Using VASP 6.6.1 with BEEF-vdW, we go through 11 crystals with the zinc-blende structure, one at a time, to find a mean nearest-neighbour distance of 2.519 Å within 0.030 Å.

For every candidate, the mean atomic mass is already known and listed here.

| candidate | mean atomic mass (u) |
|---|---|
| NiN | 36 |
| CoN | 36 |
| SiGe | 50 |
| GaAs | 72 |
| BeTe | 68 |
| InP | 73 |
| TaGe | 127 |
| CaTe | 84 |
| InAs | 95 |
| GaP | 50 |
| MnN | 34 |

Earlier results give us a hint for crystals with the zinc-blende structure. Those whose mean atomic mass is higher mostly have a mean nearest-neighbour distance that is larger, so we pick candidates with that in mind. For InP, the first candidate, we obtain 2.590 Å. That is too high, so the next candidate should have a lower mean atomic mass: BeTe, with 68 u. It gives 2.463 Å. Since the result is below the target, we pick a crystal with a higher mean atomic mass, namely GaAs (72 u). It gives 2.502 Å. That meets the target of 2.519 Å, and this crystal is the one we were after.